### A search over the share of F replaced by H for the lattice parameter a of KF (rock salt)

Using PET-OMAD-S as run in UPET, calculations are performed for KF (rock salt) at several values of the share of F replaced by H until its lattice parameter a lies within 0.0100 Å of 5.3159 Å. It should be kept in mind that the runs are restricted to the settings 0, 25, 50, 75 and 100 %.

As a starting point, a run at 25 % yields 5.3559 Å. The result so far is too high, but with only one point the direction of change is not yet known. A second run at 0 % gives 5.3093 Å. With this result the target of 5.3159 Å is met within the tolerance, and the search ends. An interpolation between the calculated points suggests that the value of 5.3159 Å itself corresponds to about 3.5 %.